Matching a wanted minimum direct gap within crystals of the CdI2 type

Candidates: 8 crystals of the CdI2 type. Target minimum direct gap: 5.136 eV, within 0.200 eV. Method: LDA in GPAW, one candidate at a time. Structure relaxation used a different method: PBE+D3(BJ). The mean atomic mass of all candidates is already at hand:

| candidate | mean atomic mass (u) |
|---|---|
| BeCl2 | 27 |
| MgI2 | 93 |
| SnSe2 | 92 |
| HfS2 | 81 |
| HfO2 | 70 |
| PbI2 | 154 |
| HfSe2 | 112 |
| CdI2 | 122 |

Among crystals of the CdI2 type, a higher mean atomic mass mostly goes with a smaller minimum direct gap. Earlier results show this. The choice of candidate follows it.

The first candidate is MgI2. Its minimum direct gap comes out at 3.465 eV.

Too low. HfO2, with a lower mean atomic mass of 70 u, comes next. It yields 4.695 eV.

That is too low. The next candidate has a lower mean atomic mass: BeCl2, at 27 u. It gives 6.524 eV.

The target of 5.136 eV was not reached. The results point to a mean atomic mass between 27 u and 70 u for the wanted crystal. This follows from the rule that guided the search. No untried candidate has a mean atomic mass in that window. The best result was 4.695 eV, for HfO2.